A crystal with a set minimum direct gap, chosen from crystals of space group P4_2/mnm

This section searches 8 crystals of space group P4_2/mnm for one whose minimum direct gap is 4.03 eV, within 0.10 eV. Each candidate is calculated in turn with mBJ in VASP 6.6.1. The calculations start from structures that had been relaxed beforehand with PBEsol. Each candidate's mean atomic mass is known beforehand and is shown in the following table.

| candidate | mean atomic mass (u) |
|---|---|
| ZnO | 41 |
| Li2PtF6 | 36 |
| MgO | 20 |
| Na3AgO3 | 32 |
| TiO2 | 27 |
| SnO2 | 50 |
| Li2TiF6 | 20 |
| BeO | 13 |

Since earlier results for crystals of space group P4_2/mnm show that those with a higher mean atomic mass mostly have a smaller minimum direct gap, the mean atomic mass of each candidate offered a guide to where its minimum direct gap would lie.

For the first candidate, BeO, the calculated minimum direct gap is 9.31 eV.

The result is too high. Turning to a higher mean atomic mass, the next candidate is ZnO (41 u), which gives 2.52 eV.

The last two results, joined by a straight line, point to a mean atomic mass of about 35 u. Running Li2PtF6 (36 u), the nearest remaining, gives 3.99 eV.

The search ends here, as this crystal is the one that was looked for.